Which of these 12 crystals of space group P3m1 that contain platinum has an elastic constant C33 of 315.3 GPa, within 7.0 GPa? The elastic constant C33 is calculated with PET-OMat-S in UPET, one candidate at a time.

From earlier calculations, the candidates have the following values of formation energy:

| candidate | formation energy (eV/atom) |
|---|---|
| NiPtRh2 | 0.0383 |
| Co5Ni4Pt | 0.0327 |
| V3Pd3Pt2Ge2 | -0.0414 |
| Ni2PtIrSi2 | -0.4779 |
| MnFeCo9Pt | 0.0154 |
| Ti3Pt3SiGe2 | -0.8989 |
| FeCoPt | -0.0223 |
| NiPd2PtSi2 | -0.5459 |
| FeCo3Pt2 | 0.0223 |
| CoPt2Mo3Si3 | -0.1375 |
| CuPtIr | 0.0300 |
| Co5Ni2Pt3 | 0.0549 |

For crystals of space group P3m1 that contain platinum, earlier results point to a rule: a higher formation energy usually means a higher elastic constant C33. That guides the choice of candidates.

The first candidate is Ti3Pt3SiGe2, with an elastic constant C33 of 264.5 GPa. That is too low, so next comes a crystal with a higher formation energy: NiPd2PtSi2, at -0.5459 eV/atom. It gives 140.8 GPa. That went the wrong way: NiPd2PtSi2 is further from the target, which shows that the formation energy doesn't decide everything. We carry on. Since that is too low, we pick Co5Ni2Pt3, whose formation energy is higher at 0.0549 eV/atom. Its result is 323.3 GPa. A straight line through the last two results puts the target at a formation energy of about 0.0286 eV/atom. Of the crystals left, CuPtIr comes nearest (0.0300 eV/atom) and gives 342.8 GPa. CuPtIr didn't behave as the rule of thumb suggests, and the result drifted from the target. Other factors besides the formation energy matter here, and we keep going. Since that is too high, we pick V3Pd3Pt2Ge2, whose formation energy is lower at -0.0414 eV/atom. Its result is 184.6 GPa. A linear estimate from the last two results points to a formation energy of about 0.0176 eV/atom. The closest remaining candidate is MnFeCo9Pt, at 0.0154 eV/atom, and it gives 310.4 GPa. This is the crystal the search was after, found after six runs.